# Setting the density of Ni4SiGeO8 (F-43m) by varying the biaxial strain in the (001) plane

The aim of this part is to find the biaxial strain in the (001) plane at which the density of Ni4SiGeO8 (F-43m) reaches 5.60 g/cm³, to within 0.01 g/cm³, using rigid-ion Morse calculations in LAMMPS 22 Jul 2025. Only the settings -4.5, -3, -1.5 and 0 % were available for the runs.

Starting at -3 %, the calculation returns 5.78 g/cm³.

Physics gives a clear hint here: stretching a crystal usually lowers its density. With the value too high, the next setting to try was -1.5 %, and it produced 5.69 g/cm³.

According to a straight line through the last two points, the target lies at about 0.0 %. The nearest setting that can be used is 0 %, which gives 5.60 g/cm³.

Since this result lies within the tolerance, the search was complete after three runs.